The task was to find the strain along [001] under uniaxial stress that brought the mean nearest-neighbour distance of PbSe (rock salt) to 2.9139 Å, within 0.0050 Å. Each run was an LDA calculation done in CP2K. We could only run calculations at -3, -2, -1 and 0 %, so we limited the search to these settings.

We started at 0 % and got 3.0015 Å.
We were too high at this stage. Since stretching a crystal usually moves its atoms apart, we moved to -2 %, on the side that should correct this. That run gave 2.9415 Å.
The last two runs defined a straight line, which met the target at about -2.9 %. We chose -3 % as the nearest setting, and it gave 2.9114 Å.
That was close enough, and the search ended here.